The task is to find, among 10 crystals that contain tellurium, one with a formation energy of −0.4848 eV/atom (within 0.0200 eV/atom). Candidates are calculated one by one using PBEsol in Quantum ESPRESSO. The mean atomic mass of each candidate is known in advance and listed here.

```
candidate	structure	mean atomic mass (u)
CdPbTe2	R3m	143.7
Zn2PbTe2Se	Cm	112.0
YCu3Te3	R-3	94.6
CdHg6Te4Se3	R3m	147.4
MgTe	rock salt	76.0
Sc6FeTe2	P-62m	64.5
Cd3HgTe2Se2	P3m1	118.9
ReTeS	F-43m	115.3
MgCdTe2	R3m	98.0
HgPbTe2	P3m1	165.7
```

Among crystals that contain tellurium, a higher mean atomic mass has mostly gone with a higher formation energy in earlier results. That guides the choice here.

First up is CdPbTe2, with a formation energy of −0.2110 eV/atom. That is too high, so next is a crystal with a lower mean atomic mass. This is Zn2PbTe2Se, at 112.0 u, and it gives −0.3234 eV/atom. The linear estimate is a mean atomic mass of about 66.5 u. Sc6FeTe2, whose mean atomic mass is 64.5 u, comes nearest and gives −0.6774 eV/atom. By a linear estimate, the target needs a mean atomic mass of about 90.3 u. Among the remaining crystals, YCu3Te3 is closest at 94.6 u. Its result is −0.4759 eV/atom. Found it after four runs. The search ends.